**Band gap screening across crystals that contain aluminium**

Question: which of 10 crystals that contain aluminium has a band gap of 6.208 eV, within 0.100 eV? The band gap is calculated with G0W0@PBE in ABINIT 10.8.3, one candidate at a time. All structures had been relaxed with r2SCAN before these calculations. Candidates and their known mean atomic mass:

| candidate | structure | mean atomic mass (u) |
|---|---|---|
| SrAlSnH | P3m1 | 59 |
| NbAlO4 | P-4m2 | 31 |
| GaAlP2 | P-4m2 | 40 |
| AlGa2As3 | P3m1 | 65 |
| AlGaBN3 | P3m1 | 25 |
| Al3Sb2As | P3m1 | 67 |
| AlSb | wurtzite | 74 |
| AlGa2As2P | P3m1 | 58 |
| AlN | NiAs type | 20 |
| AlInBN3 | P3m1 | 32 |

Earlier results for crystals that contain aluminium show that those with a higher mean atomic mass mostly have a smaller band gap. This guides the choice of candidates.

The first candidate is AlGa2As3. Its band gap comes out as 1.272 eV.

Since the result falls short of the target, the search turns to AlN, whose mean atomic mass is lower, at 20 u. Its result is 6.263 eV.

This meets the target within the tolerance, and the search among the crystals ends here.